Among 13 crystals that contain zirconium, which reaches a minimum direct gap of 3.605 eV to within 0.100 eV? Calculations with SIESTA at the PBE level, one crystal at a time, decide it.

From earlier calculations, the candidates have the following formation energies:

| candidate | structure | formation energy (eV/atom) |
|---|---|---|
| SrZrAl2O6 | I-42m | -3.0759 |
| ZrSiO4 | I4_1/amd | -3.1054 |
| Ba2ZrTiO6 | Amm2 | -3.3084 |
| Zr2HfGeO8 | Pmm2 | -2.8450 |
| Ca2ZrTiO6 | P4/mmm | -3.1904 |
| Sc2ZrGeO7 | Cmc2_1 | -2.8164 |
| Zr4HfO10 | R-3m | -3.4501 |
| ZrSi3Ge4 | P3m1 | 0.1519 |
| ZrSi2GeO8 | I-4m2 | -2.3730 |
| ZrSn2Pb3O9 | Cmm2 | -1.7227 |
| BaZr2SnO6 | Pmm2 | -3.0316 |
| ZrTiPb2O6 | R3m | -2.5321 |
| SrZrO3 | Pnma | -3.4224 |

Following earlier results for crystals that contain zirconium, in which a higher formation energy mostly came with a smaller minimum direct gap, the choice is made accordingly.

Starting with Sc2ZrGeO7, the minimum direct gap comes out as 1.789 eV. Below the target, hence Zr4HfO10 next, whose formation energy of -3.4501 eV/atom is lower. Result: 3.652 eV. The target, 3.605 eV, is met within tolerance, so the search ends with this crystal after two runs.